Goal: find the pressure at which the Debye temperature of Os (hcp) reaches 485.0 K, within 0.5 K. Calculations with PBEsol in VASP are used to answer this. Only 0, 1.5, 3 and 6 GPa are available as settings for the runs.

Starting point 0 GPa yields 482.4 K.
Since the opening run already used the extreme setting and fell short, the search can only move one way from here. Running 3 GPa next: 487.3 K.
Fitting a straight line to the last pair of runs points to about 1.6 GPa. At 1.5 GPa, the nearest setting on offer, the result is 484.8 K.
Close enough to 485.0 K. Done after three runs.